# Searching crystals of 5 elements for one with the wanted band gap

I went looking among 13 crystals of 5 elements for one with a band gap of 0.81 eV (tolerance 0.10 eV), running Quantum ESPRESSO 7.5 with PBE on one candidate after another. All structures had been relaxed with PBEsol first, and I used them as they were. Here are the candidates with their mean atomic mass, which I had beforehand:

| candidate | structure | mean atomic mass (u) |
|---|---|---|
| YAlGaInO6 | R3 | 39.64 |
| Ba2Pd4Sb2PN | P4mm | 98.88 |
| HfTiSiGeO8 | I-4m2 | 37.92 |
| NaLiTaNbO6 | R3 | 39.98 |
| LaYTaNbO8 | C2 | 52.47 |
| TiNbWMoO8 | Pm | 45.71 |
| Zr3Hf2SiCN3 | Imm2 | 71.28 |
| La2MnCoSiGe | Pmm2 | 82.07 |
| Cs2Rb2CuIrC4 | P3m1 | 74.06 |
| HfSi2Ge4SnO16 | C2/m | 37.49 |
| ZrCdAu6Se3S3 | R3 | 122.75 |
| Lu2TaNbSi4O16 | P-4m2 | 41.34 |
| HfSiGe2N4O2 | P1 | 43.99 |

Among crystals of 5 elements, a higher mean atomic mass has mostly gone with a smaller band gap in earlier results. I let that steer which candidate to try.

I started with YAlGaInO6, whose band gap came out at 2.89 eV. Too high. Next I took Cs2Rb2CuIrC4, whose mean atomic mass is higher (74.06 u), and got 0.85 eV. Cs2Rb2CuIrC4 comes out at 0.85 eV, so the search ended there, after two runs in all.